This entry searches 10 crystals of space group Immm for one with a mean nearest-neighbour distance of 2.091 Å, within 0.030 Å. Candidates are calculated one by one with MACE-MPA-0 in MACE 0.3.16. For every candidate, the mean atomic mass is already known. It is listed below.

```
candidate   mean atomic mass (u)
Y3As2P                        75
Ge2PbTe3                     123
La3Ti2N3O4                    52
CrInF5                        37
Zr2Ti2NbN5                    44
Sc2AlSi2                      35
Au2Pd3                       143
Pd3Ir2                       141
ZrHf2O6                       60
Y2ScIn2N5                     52
```

The choice follows a trend seen in earlier results for crystals of space group Immm. There, a higher mean atomic mass mostly means a larger mean nearest-neighbour distance. First candidate: Y2ScIn2N5, with 2.342 Å. Too high. Next is a crystal with a lower mean atomic mass, CrInF5 at 37 u. Result: 2.041 Å. Too low, so the search moves to a higher mean atomic mass. Zr2Ti2NbN5 has 44 u and gives 2.186 Å. The search ended without a match after three runs. The results so far and the search rule place the wanted mean atomic mass between 37 u and 44 u. None of the untried candidates falls in that range. The closest result was that of CrInF5, with 2.041 Å.